Among 8 crystals of the WC type, a crystal with a Fermi velocity of 3.09 ×10⁵ m/s within 0.10 ×10⁵ m/s is sought. The Fermi velocity is calculated for one candidate at a time, with PBEsol in CP2K 2026.2. Values of volume per atom from earlier calculations are available for all candidates. They are given below.

\begin{tabular}{lr}
\hline
candidate & volume per atom (Å³) \\
\hline
SnC & 15.34 \\
NbAl & 17.04 \\
YTe & 28.84 \\
LuHf & 23.95 \\
WS & 14.10 \\
HfMn & 17.41 \\
TaAl & 16.92 \\
VAl & 14.18 \\
\hline
\end{tabular}

A trend is known from earlier results for crystals of the WC type: a larger volume per atom mostly goes with a lower Fermi velocity. It is applied here to guide the choice.

Calculation of the first candidate, TaAl, yields 5.89 ×10⁵ m/s.

With the result too high, LuHf is calculated next, as its volume per atom of 23.95 Å³ is larger. The value obtained is 3.06 ×10⁵ m/s.

This result is close enough to 3.09 ×10⁵ m/s, and the crystal is taken as the one sought. In total, two runs were made.